What pressure puts the band gap of Pb6SeS5 (C2/m) at 0.180 eV? Within 0.010 eV is good enough. We try settings one by one with TPSS in VASP. Runs are possible at 0, 1, 2 and 4 GPa. That's the full list.

At 2 GPa, the result is 0.304 eV. That's our starting point. We're above the target. Which way to move? One run can't say. So we try 4 GPa, and get 0.182 eV. This one is within the tolerance. So we are finished. It took two runs.